Problem: determine the biaxial strain in the (001) plane that gives AuSn2 (Pbca) a strain normal to the plane of 1.503 % ± 0.300 %. Method: PET-MAD-S 1.6, as run in UPET. Runs can be carried out at -1.5, -0.75, +0.75 and +1.5 %, and at no other setting.

The first run, at +0.75 %, gives -1.436 %.

So far the value is too low. It is known that a crystal that is stretched in a plane usually gets thinner across it. The search therefore moves to -0.75 %, with the result 1.604 %.

Since this value is within the tolerance, no further run is needed. In total, the search took two runs.